Which of the crystals of three elements has the band gap we want

Which of these 10 crystals of three elements has a band gap of 1.8 eV, within 0.1 eV? We'll check them one by one, using PBEsol+U in Quantum ESPRESSO. We already know the mean nearest-neighbour distance of each candidate from earlier calculations. Here they are.

\begin{tabular}{lrr}
\hline
candidate & structure & mean nearest-neighbour distance (Å) \\
\hline
HfSiO4 & Cmmm & 1.85 \\
ZrTiO4 & I-4m2 & 1.98 \\
BaTiTe3 & P3m1 & 2.95 \\
FeRuTe4 & P2/m & 2.59 \\
TiSiO4 & F-43m & 1.65 \\
CrRuO3 & R3c & 1.97 \\
ZnHgSe2 & P3m1 & 2.51 \\
Mg4ZnSe5 & I4/m & 2.68 \\
TiSiO4 & I-4m2 & 1.80 \\
GaCuO2 & R-3m & 1.89 \\
\hline
\end{tabular}

We look at earlier results for crystals of three elements. Those with a larger mean nearest-neighbour distance mostly show a smaller band gap. So we choose with that in mind.

For Mg4ZnSe5, the band gap is 1.0 eV. That's our starting point.

Below target. Next is ZnHgSe2, whose mean nearest-neighbour distance is smaller, at 2.51 Å. We get 0.0 eV.

The rule of thumb didn't hold for ZnHgSe2. Its result is further from the target. The mean nearest-neighbour distance alone doesn't decide it. We carry on. Since the value is too low, the next crystal should have a smaller mean nearest-neighbour distance. The choice is GaCuO2, at 1.89 Å, and it yields 1.3 eV.

The straight line through the last two results hits the target near 1.65 Å in mean nearest-neighbour distance. Of the crystals left, TiSiO4 (F-43m) is nearest, with 1.65 Å. It comes out at 4.2 eV.

Linear estimate: a mean nearest-neighbour distance of about 1.85 Å. Closest remaining: HfSiO4, at 1.85 Å. Value: 1.8 eV.

This crystal fits. The search ends here.